# Finding the share of Si replaced by Bi that gives TiSi (Pnma) the wanted density of states near the Fermi level

So here's the problem: for TiSi (Pnma), what share of Si replaced by Bi gives a density of states near the Fermi level of 0.466 states/eV per atom, to within 0.007 states/eV per atom? We'll work it out with LDA calculations in VASP. We can only run the calculation at a fixed set of settings, namely 0, 6.25, 12.5 and 25 %.

Our first setting is 6.25 %, and it gives 0.420 states/eV per atom. That's too low, but one run doesn't tell us which way to go, so we try 25 % next. It gives 0.541 states/eV per atom. A linear estimate from the last two points puts the target near 13.4 %. So we go to 12.5 %, the closest available setting, and get 0.466 states/eV per atom. So the result falls within the tolerance, and the search is finished after three runs.